At what share of Ga replaced by Al does the volume per atom of GaN (wurtzite) reach 10.9 Å³, within 0.1 Å³? We answer this with MACE-MPA-0 calculations in MACE 0.3.16. We can carry out calculations at 0, 12.5, 50, 75 and 100 %, and at no other settings.

The run at 12.5 % comes out at 11.6 Å³. The value is above the target. With only one point the direction is unclear, so a second run at 50 % was made, giving 11.2 Å³. The last two points, joined by a straight line, meet the target at about 78 %. We used 75 %, the nearest setting, which gives 10.9 Å³. That is within the tolerance of the target, so the search stops here.